Sought here is the biaxial strain in the (100) plane that gives SrHfSb2Te2 (P4mm) a volume per atom of 25.803 Å³ within 0.030 Å³. The values come from PET-OMAD-S+D3(BJ) in UPET 0.3.1. Sampling is restricted to -2.25, -1.5, -0.75 and 0 %, with nothing in between.

The search begins at 0 %, with a result of 26.151 Å³. So far the result is too high. Because stretching a crystal usually gives it more volume, the search turns to -1.5 %. The run there gives 25.785 Å³. This falls within the tolerance, so the search for 25.803 Å³ ends with two runs. Between the runs, an interpolation places exactly 25.803 Å³ at about -1.426 %.